The question is at which biaxial strain in the (001) plane the strain normal to the plane of B4PN3 (Cm) reaches 0.80 %, within 0.08 %. I answered it with GFN1-xTB calculations in tblite 0.8.0. Runs are restricted to the following settings: -1.5, -0.75, +0.75 and +1.5 %.

A first calculation at +1.5 % returns −0.78 %. So far the value is too low. The next setting follows from the fact that a crystal that is stretched in a plane usually gets thinner across it, which points to −0.75 %. Its result is 0.41 %. A straight line through the last two runs reaches the target at about −1.49 %. The nearest available setting is −1.5 %, which gives 0.84 %. That is within the tolerance, so the search stops here.